**A screen of crystals that contain zinc for a chosen Young's modulus**

We search 13 crystals that contain zinc for a Young's modulus of 136.5 GPa, within 4.0 GPa, and calculate the Young's modulus for one candidate at a time with MACE-MPA-0 in MACE 0.3.16. Earlier calculations give the volume per atom of each candidate, as listed below.

| candidate | structure | volume per atom (Å³) |
|---|---|---|
| Zn4CdSeS4 | R3m | 22.061 |
| ZnCdHg2S4 | P-42m | 24.984 |
| ZnS | P6_3mc | 20.236 |
| Zn6TeSe3S2 | Pm | 23.403 |
| Sr2TiZnO6 | P4/mmm | 12.510 |
| Zn3Pt3Si2 | Pmmm | 14.253 |
| Mg4ZnO5 | I4/mmm | 9.765 |
| Zn2CuO3 | P6_3mc | 12.217 |
| CaZnO2 | P-6m2 | 14.345 |
| Mg3ZnCd2O6 | P1 | 13.709 |
| CaZnRh4O8 | F-43m | 12.278 |
| Mg3Zn2CdSe6 | P3m1 | 26.514 |
| MgZn4O5 | R3m | 12.384 |

The choice follows a trend from earlier results. In crystals that contain zinc, the Young's modulus is mostly lower when the volume per atom is larger. The first candidate is Zn4CdSeS4, and its Young's modulus is 67.9 GPa. Since the last value is too low, the next candidate is CaZnO2, with a smaller volume per atom of 14.345 Å³. We obtain 91.9 GPa. This is below the target, so we pick a crystal with a smaller volume per atom next: Mg4ZnO5, with a volume per atom of 9.765 Å³. It gives 247.6 GPa. A straight line through the last two results places the target at a volume per atom of about 13.033 Å³. Of the remaining candidates, Sr2TiZnO6 comes closest (12.510 Å³), and it gives 137.2 GPa. The search stops here, after four runs, because this crystal meets the target closely enough.